## Finding a target band gap in crystals that contain magnesium

This search covers 9 crystals that contain magnesium. The target is a band gap of 1.7 eV, within 0.1 eV, and each candidate gets its own WC run in SIESTA. Before the calculations, the structures were relaxed with r2SCAN. The table lists the known mean atomic mass of every candidate.

```
candidate   structure  mean atomic mass (u)
Mg3ZnTe4         Cmmm                  81.1
SrMg2Sb2        P-3m1                  76.0
MgZn4Te5          R3m                  92.4
Mg2Hg2Te3S       Pmm2                 108.1
Mg5Te3Se2          Cm                  66.2
MgCdSn2O6          R3                  47.0
Mg2Pt          P6_222                  81.2
Mg4PbSe2S3       I4mm                  55.9
Mg4ZnO5          C2/m                  24.3
```

Among crystals that contain magnesium, mean atomic mass and band gap mostly move in opposite directions: a higher mean atomic mass tends to mean a smaller band gap. This guides our choice. First candidate: Mg3ZnTe4, with 0.4 eV. Below target. MgCdSn2O6 has a lower mean atomic mass, 47.0 u, and gives 1.7 eV. That matches 1.7 eV. The search ends after two runs.